## Finding the strain along [110] under uniaxial stress that gives Li3Sb (Fm-3m) a chosen uniaxial stress

For Li3Sb (Fm-3m), the goal is a uniaxial stress of 0.787 GPa, with a tolerance of 0.100 GPa. The setting to vary is the strain along [110] under uniaxial stress, and each run is a PBEsol+D3 calculation in SIESTA 5.4.2. The available runs cover -1.6, -0.8, +0.8 and +1.6 % and nothing in between.

A first run at -1.6 % returns -1.293 GPa. The value so far is too low. Since more stretching needs more tensile stress, the next setting to try is +0.8 %, which gives 0.560 GPa. Since the last step helped but fell short, the next run is at +1.6 %, further in the same direction. It returns 1.157 GPa. No setting reaches the target of 0.787 GPa. It lies between the results for the neighbouring settings +0.8 % and +1.6 %, but neither is within the tolerance. The closer of the two is +0.8 %, with 0.560 GPa, and a straight line between the two results meets the target at about +1.10 %.